A Young's modulus of 97.7 GPa, within 10.0 GPa, is the target of this search among 13 crystals of four elements. For each candidate, the Young's modulus is obtained from a separate PBEsol calculation in VASP.

Below, each candidate is listed with its mean nearest-neighbour distance from earlier calculations.

| candidate | mean nearest-neighbour distance (Å) |
|---|---|
| TiNb2CN2 (P-6m2) | 2.19 |
| CaSnB2O6 (R-3) | 1.55 |
| ZrHfSi2O8 (I-4m2) | 1.71 |
| MgZn2CdO4 (R3m) | 1.99 |
| InCdPS (R3m) | 2.52 |
| Al2Ga2AsP3 (Amm2) | 2.37 |
| ScTaGe2O8 (I-4m2) | 1.80 |
| VInCd2O6 (C2/m) | 1.96 |
| YAlIn2N4 (Cmmm) | 2.20 |
| Cd3HgTe2Se2 (P3m1) | 2.69 |
| Zn3CdSe2S2 (Cmm2) | 2.39 |
| Al5SbAs2P2 (Imm2) | 2.45 |
| SiGe2SnO8 (C2/m) | 1.85 |

Candidates are selected using a trend found in earlier results for crystals of four elements: those with a larger mean nearest-neighbour distance mostly have a lower Young's modulus. For VInCd2O6, the first candidate, the calculated Young's modulus is 172.8 GPa. A larger mean nearest-neighbour distance is sought in the next candidate because the last result lies above the target. This leads to TiNb2CN2, with 2.19 Å, which gives 424.7 GPa. Contrary to expectation, TiNb2CN2 gives a value further from the target. This indicates that the mean nearest-neighbour distance is not all that counts, and further candidates are considered. A larger mean nearest-neighbour distance is sought in the next candidate because the last result lies above the target. This leads to Cd3HgTe2Se2, with 2.69 Å, which gives 37.9 GPa. From the last two results, a linear estimate points to a mean nearest-neighbour distance of roughly 2.61 Å. Among those left, InCdPS is closest with 2.52 Å. It returns 66.3 GPa. Drawing a straight line through the last two points, the target should sit near a mean nearest-neighbour distance of 2.33 Å. Al2Ga2AsP3 is nearest among those left, with 2.37 Å, and comes out at 118.3 GPa. A linear estimate from the last two results places the target near a mean nearest-neighbour distance of 2.43 Å. The closest remaining candidate is Al5SbAs2P2, at 2.45 Å, which yields 98.3 GPa. This is within the tolerance around the target of 97.7 GPa, so this crystal is the one sought. The search is ended after six runs.